For 11 crystals of space group Fm-3m, the volume per atom is computed one by one with PBE using VASP, until a value of 25.914 Å³ within 0.900 Å³ is found. For each candidate, the mean atomic mass is available in advance, as shown below.

```
candidate  mean atomic mass (u)
RbHg6                       184
CoSi3                        36
NaS6                         31
Sc7As                        49
MoBi3                       181
RbK15Cl16                    39
CaLa3                       114
Zr11Os4                     118
SnO3                         42
Ba2MgWO6                     58
ZnCl3                        43
```

The choice is guided by earlier results for crystals of space group Fm-3m, in which the volume per atom is mostly larger where the mean atomic mass is higher. For CoSi3, the first candidate, a volume per atom of 12.814 Å³ is calculated. The value falls short of the target. Next, Zr11Os4 is chosen for its higher mean atomic mass (118 u), and 20.469 Å³ is obtained. By a straight line through the last two points, the target lies near a mean atomic mass of 176 u. MoBi3, with 181 u, comes closest and gives 25.758 Å³. The crystal sought is MoBi3, with a value of 25.758 Å³.